We look for the biaxial strain in the (010) plane that brings the in-plane stress of ScAlGaInN4 (Imma) to -7.19 GPa within 0.70 GPa, calculating with PET-OMat-S in UPET. The possible settings for a run are limited to -1.6, -0.8, +0.8 and +1.6 %, so the answer has to be found among these values.

A first calculation at +1.6 % returns 6.44 GPa.

So far the result is too high. It is known that more stretching needs more tensile stress. The search therefore continues with +0.8 %, and the calculation returns 3.24 GPa.

Assuming a straight-line dependence through the last two runs, the target would be met at about -1.81 %. At -1.6 %, the nearest available setting, the result is -7.10 GPa.

This value satisfies the tolerance, so the protocol stops at this point.